### Matching a wanted minimum direct gap within crystals that contain fluorine

We search 9 crystals that contain fluorine for a minimum direct gap of 10.52 eV, within 0.30 eV, calculating one candidate after another with HSE06 in VASP 6.6.1. The atoms sit where a prior r2SCAN relaxation put them. The mean atomic mass of each candidate is already known and listed here.

```
candidate	structure	mean atomic mass (u)
BaMnSbF	P4/nmm	83.26
BeF2	P6_222	15.67
MgF2	rutile	20.77
Sc2In2P3F3	C2	46.95
TiSnF6	Fm-3m	35.07
Li2TiF6	P4_2/mnm	19.53
InF	rock salt	66.91
Cs2InAgF6	Fm-3m	60.25
ScZn2Se3F	P-6m2	61.66
```

We can use what is known for crystals that contain fluorine. In earlier results, those with a higher mean atomic mass mostly had a smaller minimum direct gap, so that is how we pick.

We start with MgF2: 9.52 eV.

Since that is too low, we choose BeF2, with a lower mean atomic mass of 15.67 u, and obtain 10.50 eV.

The search stops with this crystal, since it is the one we were looking for.